## Biaxial strain in the (0001) plane and the volume per atom of Zn3CdS4 (P3m1)

Calculations with Stillinger-Weber in LAMMPS are used to determine the biaxial strain in the (0001) plane at which Zn3CdS4 (P3m1) has a volume per atom of 20.74 Å³, within 0.03 Å³. Runs can be carried out at -1, 0, +1 and +2 %, and at no other settings.

The first run, at 0 %, gives 20.96 Å³. It is known that stretching a crystal usually gives it more volume. With the current value too high, the search therefore continues at −1 %, where the result is 20.73 Å³. In total two runs were needed, as this result falls within the tolerance. An interpolation between the calculated points places exactly 20.74 Å³ at about −0.96 %.